Finding the share of Si replaced by Al that gives HfTiSi4 (C2/m) a chosen distance to the site's neighbours

At what share of Si replaced by Al does the distance to the site's neighbours of HfTiSi4 (C2/m) reach 2.688 Å, within 0.010 Å? Calculations with CHGNet 0.3.0 in the chgnet package answer this. The choice of settings is fixed. Calculations can be done at 0, 4.17, 6.25 and 12.5 %, and at no other values.

The search begins at 4.17 %, with a result of 2.728 Å. The result is too high. One run says nothing about direction. So 0 % is tried. The result is 2.659 Å. No setting meets the tolerance. The target of 2.688 Å lies between the results for 0 % and 4.17 %, which are neighbours. Neither is close enough. The closest is 0 %, with 2.659 Å. A straight line between the two results reaches the target at about 1.8 %.